Suppose we need Sb2Se3 (single layer) with a film height of 5.859 Å, within 0.060 Å. Which biaxial strain in its plane achieves this? Calculations with PET-MAD-S 1.6 in UPET will tell. Calculations are available only at the following settings: 0, +1, +2 and +4 %.

At +2 %, the first result is 6.814 Å. This is too high. With one point we cannot tell which way to go, so a second run is made at 0 %. It gives 7.042 Å. The value moved away from the target. Going to the other side, to +4 %, yields 5.864 Å. Since this result is within the tolerance of the target, no further run is needed.